**Screening crystals that contain titanium for a chosen formation energy**

The search covers 12 crystals that contain titanium, looking for a formation energy of -1.2105 eV/atom within 0.0700 eV/atom. I calculated the formation energy for one candidate at a time, with PBEsol in VASP 6.6.1.

The table below lists the mean nearest-neighbour distance for each candidate, as known from earlier calculations.

| candidate | structure | mean nearest-neighbour distance (Å) |
|---|---|---|
| TiAl3N4 | Pm | 1.90 |
| HfTi3CN3 | Amm2 | 2.13 |
| Ti2FeSeO3 | Cm | 2.02 |
| HfTiRuN3 | P3m1 | 2.14 |
| Ti2CoCu | Pm | 2.53 |
| TiTaAl8Co2 | Imm2 | 2.57 |
| Ti2TaC2N | I4mm | 2.12 |
| Zr4Ti4CuAg3 | I4mm | 2.80 |
| Ti2NbMoSi4 | Pmm2 | 2.59 |
| TiNbO4 | Imm2 | 1.89 |
| MgTiIn2S6 | R3 | 2.46 |
| TiPtSi4 | Amm2 | 2.57 |

For crystals that contain titanium, earlier results suggest a trend: the mean nearest-neighbour distance and the formation energy tend to rise together, so those with a larger mean nearest-neighbour distance mostly have a higher formation energy. This guides which one to pick.

I started with TiPtSi4, which gives -0.3268 eV/atom. The result is above the target. I therefore moved to a crystal with a smaller mean nearest-neighbour distance, namely HfTi3CN3 (2.13 Å), which gives -1.7153 eV/atom. This is less than the target, which points toward a larger mean nearest-neighbour distance. MgTiIn2S6, with 2.46 Å, gives -0.9295 eV/atom. That is too high, so the next candidate should have a smaller mean nearest-neighbour distance: HfTiRuN3, with a mean nearest-neighbour distance of 2.14 Å. It gives -1.1619 eV/atom. This is close enough to the target of -1.2105 eV/atom, so the search ends here, after four runs.